At which pressure does the lattice parameter a of TiPbSO2 (Pmm2) come to 3.8109 Å, within a tolerance of 0.0040 Å? This is established through calculations with PBEsol using GPAW. For this purpose, computations are limited to the values 0, 3, 6 and 9 GPa.

An initial calculation at 0 GPa yields 3.7449 Å.

Because the initial run employed an extreme setting and its result fell short of the target, the search can continue in one direction only. The setting 3 GPa is taken next and yields 3.8100 Å. The value falls within the accepted tolerance, which brings the search to an end after two runs.